Adjusting the band gap of CO2 (Cmce) by pressure

The pressure is varied until the band gap of CO2 (Cmce) equals 7.255 eV to within 0.006 eV. Each run is a calculation with r2SCAN in Quantum ESPRESSO. The geometries were taken from an earlier relaxation carried out with r2SCAN+rVV10. The set of admissible settings is restricted to 0, 0.5, 1 and 2 GPa.

At 0 GPa, the starting point, the calculation returns 7.222 eV. At the extreme setting used first, the computed value is too low. The remaining settings lie on a single side, and 0.5 GPa is taken next. It gives 7.253 eV. The deviation from 7.255 eV is within the tolerance. The search is therefore complete after two runs.